Matching a wanted elastic constant C44 within crystals of space group P3m1

Search over 12 crystals of space group P3m1 for an elastic constant C44 of 22.6 GPa, within 2.0 GPa. One PET-MAD-S 1.6 calculation per candidate, run in UPET 0.3.1. Known mean nearest-neighbour distances of the candidates, from earlier calculations:

| candidate | mean nearest-neighbour distance (Å) |
|---|---|
| ScAl2Ga3N6 | 1.93 |
| Al4SbAs2P | 2.46 |
| MgGeN2 | 1.87 |
| Pb2SbCl | 3.06 |
| HfSi2Ge2C | 2.19 |
| Ge4SnC | 2.27 |
| GaInBiP | 2.60 |
| Zn3Hg3Te4Se2 | 2.64 |
| Ca2BiCl | 2.90 |
| Ca2SbCl | 2.89 |
| CdHgS2 | 2.55 |
| Ca2AsCl | 2.83 |

The choice of candidates follows a trend seen earlier for crystals of space group P3m1. Those with a larger mean nearest-neighbour distance mostly have a lower elastic constant C44. Run 1, Ca2SbCl: 2.0 GPa. Below target. Next is CdHgS2, with a smaller mean nearest-neighbour distance of 2.55 Å: 11.0 GPa. Linear estimate: target near mean nearest-neighbour distance 2.11 Å. HfSi2Ge2C, at 2.19 Å, is closest among those left and gives 22.6 GPa. This crystal matches the target within the tolerance, which ends the search after three runs.